### Effect of share of N replaced by As on the volume per atom of GaN (wurtzite)

Goal: find the share of N replaced by As at which GaN (wurtzite) has a volume per atom of 11.8 Å³, within 0.5 Å³. We use PET-OMat-S calculations in UPET. The data set covers 0, 12.5, 50, 87.5 and 100 % and no other settings.

First run: at 12.5 %, 13.0 Å³.

This is above the target, and the direction is not yet known. The next run is at 87.5 % and gives 21.9 Å³.

Drawing a straight line through the last two results puts the target near 2 %. The closest setting we can use is 0 %. The result is 11.8 Å³.

This is close enough to 11.8 Å³. The search is complete.